# On the strain along [001] under uniaxial stress required for a chosen minimum direct gap in BaZr2PbO6 (Pmm2)

Using GPAW at the PBE0@PBE level, we search for the strain along [001] under uniaxial stress at which BaZr2PbO6 (Pmm2) attains a minimum direct gap of 5.72 eV, to within 0.01 eV. The geometries used here were obtained from earlier relaxations with PBEsol. Runs are available exclusively at -1.6, -0.8, 0, +0.8 and +1.6 %, and no intermediate settings were examined.

At 0 %, the first run returns 5.65 eV.
The value is too low. Since one run alone does not show which way to proceed, a further run is made at +1.6 %, which yields 5.72 eV.
This value meets the target within the tolerance, and no further calculations are required.